Search over shear strain between [010] and [001] for CoNiSi4 (C2/m). Target mean nearest-neighbour distance: 2.3073 Å within 0.0007 Å. Each run is a PBE calculation in SIESTA 5.4.2. The available settings are 0, +2.25, +4.5 and +6.75 %. No others can be run.

Starting point: 0 %. Result: 2.3203 Å. An extreme setting was used for the first run. The value it gave was too high. The search can only move one way from there. +2.25 % came next. It gave 2.3167 Å.

A straight line through the last two runs reaches the target at about +8.1 %. The nearest available setting is +6.75 %. It gives 2.3068 Å. The target was 2.3073 Å. This result is within the tolerance. No further runs are needed.